Which of the crystals of three elements reaches a given volume per atom

The question here is which of 17 crystals of three elements reaches a volume per atom of 11.108 Å³, within 1.000 Å³. Candidates are calculated one after the other with PET-OMat-S, using UPET. For every candidate, the mean atomic mass is already known. It is given in the following table.

| candidate | mean atomic mass (u) |
|---|---|
| Cr3FeAs4 (P2/m) | 63.94 |
| Hf2SiGe (Pmc2_1) | 114.42 |
| AlFe2B2 (Cmmm) | 32.06 |
| SrCaTe2 (P4/mmm) | 95.72 |
| Cd6PbS7 (R3m) | 79.01 |
| IrBiO3 (P4mm) | 89.84 |
| FeBC (P6_3mc) | 26.22 |
| Ge4Se5S3 (C2) | 65.13 |
| Li7NbO6 (R3) | 16.96 |
| K4HgP2 (R-3m) | 59.85 |
| ZrMoN2 (P4/mmm) | 53.80 |
| Pd3PtSi4 (P4mm) | 78.34 |
| Ge5Sn2Pb (R3m) | 100.97 |
| AgAu2Sn (Heusler) | 155.13 |
| Zn4Cr3Cu (Im-3m) | 60.13 |
| Hf3TiO8 (P-4m2) | 59.28 |
| LaAlNi (P-62m) | 74.86 |

Among crystals of three elements, earlier results suggest that a higher mean atomic mass mostly goes with a larger volume per atom. The search uses this to choose the next candidate.

First, Cr3FeAs4 is calculated. Its volume per atom is 15.815 Å³.

Too high, so the next choice is ZrMoN2, whose mean atomic mass is lower (53.80 u). The result is 11.114 Å³.

This crystal fits the search, and no further candidates are needed.